Finding the thickness of a film with (11-20) faces that gives Al3Ni (R-3m) the wanted work function

Using PBE in SIESTA, I search for the thickness of a film with (11-20) faces at which the work function of Al3Ni (R-3m) equals 3.954 eV, within 0.010 eV. I can only run the calculation at the following settings: 4.3, 5.7, 7.2 and 8.6 Å.

I start with a run at 4.3 Å and obtain 4.145 eV. My first run used a setting at the end of the range, and its value came out too high. Only settings on one side remain, so I try 5.7 Å next, which gives 4.037 eV. The change was in the right direction, though not large enough. A run further on, at 7.2 Å, yields 3.987 eV. I am moving the right way but have not arrived yet. The next run, at 8.6 Å, gives 3.954 eV. The result is close enough to the target, so I end the search after four runs.